At which biaxial strain in the (010) plane does the volume per atom of ZrTiSi2 (Pmn2_1) reach 16.534 Å³, within 0.040 Å³? Calculations with PET-OMat-S in UPET 0.3.1 answer this. Calculations are available only at -2, -1, 0, +1 and +2 %.

A first run at 0 % yields 16.376 Å³. So far the result is too low, and stretching a crystal usually gives it more volume. The search therefore continues with +1 %, giving 16.559 Å³. The result is within the tolerance, and no further run is needed. By interpolation, the value 16.534 Å³ itself lies at about +0.86 %.